Here the search runs over 8 crystals of space group C2/m that contain oxygen, seeking a density of 4.9 g/cm³ within 0.1 g/cm³. We compute one candidate at a time, with PET-MAD-S 1.6 in UPET. As a guide, the following table lists the mean atomic mass of each candidate, which is known beforehand.

| candidate | mean atomic mass (u) |
|---|---|
| GaInO3 | 46.51 |
| HfTi3O8 | 37.51 |
| Li5TaO5 | 26.88 |
| MgV2O6 | 24.69 |
| BaV2Cu3H2O10 | 32.88 |
| SiGeSn2O8 | 38.84 |
| ZnSnO3 | 46.42 |
| WPb2O5 | 84.78 |

We choose with a rule drawn from earlier results for crystals of space group C2/m that contain oxygen: a higher mean atomic mass mostly means a higher density. The first candidate is HfTi3O8, with a density of 5.7 g/cm³. Too high. The next candidate, Li5TaO5, has a lower mean atomic mass (26.88 u) and gives 4.6 g/cm³. Fitting a straight line to the last two results gives a mean atomic mass of about 29.78 u for the target. The best match left is BaV2Cu3H2O10, with 32.88 u, and it gives 4.7 g/cm³. The search ends without a match. On the results so far and the rule guiding the search, the crystal sought should have a mean atomic mass between 32.88 u and 37.51 u, yet none of the untried candidates falls in that range. The closest result was that of BaV2Cu3H2O10, at 4.7 g/cm³.